# Which of the crystals of three elements has the wanted band gap?

Among 12 crystals of three elements, I look for one with a band gap of 1.924 eV, allowing 0.200 eV either way. Each candidate is calculated separately with LDA in GPAW. Before these calculations, I relaxed the crystal structures with HSE06.

As a guide, here is the known mean atomic mass of each candidate.

| candidate | structure | mean atomic mass (u) |
|---|---|---|
| GaAlP2 | P3m1 | 39.66 |
| GaAlSb2 | P3m1 | 85.06 |
| MgWN2 | P6_3/mmc | 59.04 |
| BaSiF6 | R-3m | 34.93 |
| SiC2N4 | Pn-3m | 15.45 |
| ScVO4 | I4_1/amd | 26.65 |
| Ga3In2As5 | Imm2 | 81.34 |
| Mg2TeS | Cm | 52.07 |
| BiVO4 | I4_1/amd | 53.99 |
| Si2SnO6 | C222 | 30.10 |
| Ca3Mg5C16 | Fmmm | 18.08 |
| GaBN2 | P-4m2 | 27.14 |

Earlier results on crystals of three elements link a higher mean atomic mass to a smaller band gap in most cases, and I rely on that when picking candidates.

The first candidate is Si2SnO6. Its band gap comes out as 3.288 eV. The result lies above the target. Next I take Mg2TeS, with a higher mean atomic mass of 52.07 u, and obtain 1.764 eV. This candidate is the one I wanted, found after two runs.